# A target band gap among crystals that contain oxygen

Here the target is a band gap of 7.04 eV, within 0.20 eV. There are 12 crystals that contain oxygen to choose from. We work through them one at a time with G0W0@PBE in VASP 6.6.1. The calculations used structures already relaxed with a different method, r2SCAN. The mean atomic mass of each candidate is known in advance. Here it is.

```
candidate         structure  mean atomic mass (u)
CaZrO3     cubic perovskite                    36
Sb2O3                 P-3m1                    58
HfO2               fluorite                    70
ZrHfO4               P4/mmm                    56
Hf2SiSnO8              Imm2                    53
Hf2SnO6               P-3m1                    64
KNbO3                  P4mm                    36
ScTaO4                 P2_1                    48
YSc2InO6                 R3                    39
YInSi2O7                 C2                    34
Si3GeO8                  C2                    24
TiGeO4                F-43m                    31
```

For crystals that contain oxygen, earlier results link mean atomic mass and band gap. Where the mean atomic mass is higher, the band gap is mostly smaller. That steers the search.

The first candidate is KNbO3. Its band gap comes out at 2.79 eV. The value falls short. We choose TiGeO4 next, since its mean atomic mass, 31 u, is lower. It gives 6.94 eV. That matches 7.04 eV. The search ends after two runs.